### Finding the pressure that sets the minimum direct gap of Sc2AlGaO6 (Cm)

Worked exercise: using PBE in VASP, determine the pressure for which the minimum direct gap of Sc2AlGaO6 (Cm) equals 3.99 eV to within 0.02 eV. We are restricted to the settings 0, 2.5, 5 and 7.5 GPa, since runs are possible at these and at no others.

At 0 GPa the calculation gives 3.67 eV.

With the first run made at a limit of the range and its value too low, settings on only one side are left for consideration. 5 GPa is selected next. The result is 3.99 eV. We are within the tolerance, so the search is complete.